This search finds the pressure that brings the density of Si3N4 (P6_3/m) to 3.183 g/cm³, with a tolerance of 0.005 g/cm³. All runs were done with WC in SIESTA 5.4.2. For this question, the choice is limited to 0, 2, 4 and 8 GPa, since those are the only settings at which runs are possible.

We start at 8 GPa. This gives 3.258 g/cm³. The current value is too high, and pressure raises the density. This points to 2 GPa as the next setting. The run gives 3.182 g/cm³.

This is acceptably close to the target of 3.183 g/cm³, so the search is complete. An interpolation between the runs places an exact 3.183 g/cm³ at about 2.08 GPa.